Calculations with PBEsol in ABINIT serve to find the pressure at which the lattice parameter b of AlInCu2O4 (P2/m) equals 3.030 Å within 0.002 Å. Calculations are available only at 0, 1.5, 3 and 4.5 GPa.

The initial run at 0 GPa yields 3.058 Å. It is known that pressure usually shortens the lattice parameters. As the current value is too high, the next run uses 3 GPa and gives 3.029 Å. This falls within the tolerance, which concludes the search. An interpolation between the runs places exactly 3.030 Å at about 2.90 GPa.